This section searches for the strain along [110] under uniaxial stress that gives ZnFe5O8 (F-43m) a density of 5.221 g/cm³, within 0.004 g/cm³, using PBE in VASP 6.6.1. The workflow can run calculations only at -2.4, -1.2, 0, +1.2 and +2.4 %.

The search begins with a run at 0 %, which gives 5.178 g/cm³. The current value is too low. Since stretching a crystal usually lowers its density, the next setting has to lie on the side that corrects this, which is -1.2 %. It gives 5.199 g/cm³. The linear estimate from the last two runs is about -2.5 %, so the next run is at -2.4 %, the nearest available setting. It gives 5.220 g/cm³. This meets the target within the tolerance, and the search is complete after three runs.